The target is an ionisation energy of 5.06 eV, within 0.03 eV, among 15 films with (010) faces that contain phosphorus. Each candidate's ionisation energy is calculated in turn with r2SCAN in VASP.

For each candidate, the band gap is known from previous calculations:

```
candidate           crystal structure    film  band gap (eV)
Al3Ga3Sb2As3P(010)                 Cm  12.3 Å           1.11
Ga2InAsP2(010)                     Cm   6.0 Å           0.75
GaIn2AsP2(010)                     Cc  18.5 Å           1.32
Ga3Sb2P(010)                     Imm2   6.2 Å           0.31
Al2Ga2AsP3(010)                    Cm   7.9 Å           1.58
Al2GaAsP2(010)                   Imm2   9.8 Å           1.19
GaIn2P3(010)                     Imm2  12.1 Å           1.50
Al5SbAs2P2(010)                  Imm2   4.0 Å           1.64
Al2In3As3P2(010)                   Cm   6.2 Å           0.87
AlIn2SbP2(010)                   Imm2   8.6 Å           0.85
AlGa3P2N2(010)                     Cm   8.8 Å           1.72
AlGa3As3P(010)                     Cm   9.9 Å           1.13
Al2In2BP5(010)                     Cm   3.8 Å           2.12
CdP2(010)                      Pna2_1  11.0 Å           1.09
Al3AsP2(010)                     Imm2  17.6 Å           1.33
```

Among films with (010) faces that contain phosphorus, a larger band gap has mostly gone with a higher ionisation energy in earlier results. That guided the choice here.

1. First candidate: Al3AsP2(010), giving 5.72 eV.
2. Above the target. Ga3Sb2P(010) has a smaller band gap, 0.31 eV, and gives 5.07 eV.

This is the crystal in question. The search is finished after two runs.